This section seeks, among 8 films with (001) faces, one whose density of states at the Fermi level is 0.437 states/eV per atom within 0.020 states/eV per atom. Each candidate is calculated in turn with PBE in the unnamed plane-wave code. For each candidate, the mean nearest-neighbour distance is already known from earlier calculations and is given in the following table.

```
candidate      crystal structure    film  mean nearest-neighbour distance (Å)
Ca2InN(001)                 Cmcm   7.5 Å                                2.517
TiWO4(001)               P-42_1m  11.6 Å                                1.929
Ni2SiGe(001)              P2_1/m  11.5 Å                                2.312
ZrTi2N3(001)                Immm   9.3 Å                                2.105
Fe(001)                      fcc   3.5 Å                                2.463
Ni(001)                      fcc  15.8 Å                                2.467
Cr2NiTe4(001)               C2/m  11.9 Å                                2.617
Al9Ir2(001)               P2_1/c   4.4 Å                                2.458
```

Earlier results for films with (001) faces show that those with a larger mean nearest-neighbour distance mostly have a higher density of states at the Fermi level. This guides the choice among the candidates.

First, Cr2NiTe4(001) is calculated, giving a density of states at the Fermi level of 0.902 states/eV per atom. Next comes Ni2SiGe(001), chosen for its smaller mean nearest-neighbour distance of 2.312 Å because the last result was too high, and it yields 0.426 states/eV per atom. Since the result is close enough to the target of 0.437 states/eV per atom, this is the crystal sought, found after two runs.